Which of 13 crystals that contain nitrogen has an effective hole mass of 0.386 mₑ, within 0.050 mₑ? We calculate the effective hole mass of one candidate at a time with LDA in VASP. We take the structures as relaxed with PBEsol and do not relax them again.

From earlier calculations, the minimum direct gap of each candidate is known. The values are as follows.

| candidate | structure | minimum direct gap (eV) |
|---|---|---|
| ZnH4SN2 | P2_1 | 3.0 |
| Si2Ge3SnN8 | Pm | 2.3 |
| AlIn2B3N6 | P31m | 2.0 |
| Si3N4 | P31c | 4.6 |
| Si3Ge3N8 | Pm | 3.3 |
| Sc2Al3InN6 | P31m | 3.0 |
| ZnH4SeN2 | P2_1 | 2.3 |
| Si3Ge2SnN8 | C2/m | 1.2 |
| AlGa3In2N6 | P31m | 1.3 |
| ZnTeH4N2 | P2_1 | 2.1 |
| SiGe2CN4O2 | P1 | 3.9 |
| ScBN2 | P-4m2 | 0.5 |
| ScInN2 | P-4m2 | 2.0 |

Among crystals that contain nitrogen, a larger minimum direct gap mostly goes with a larger effective hole mass, according to earlier results. The search uses this to pick its next candidate.

ZnH4SeN2 goes first, with an effective hole mass of 0.529 mₑ.

Too high. We turn to ZnTeH4N2, whose minimum direct gap is smaller at 2.1 eV, and obtain 0.414 mₑ.

With that, the search finds its crystal and ends.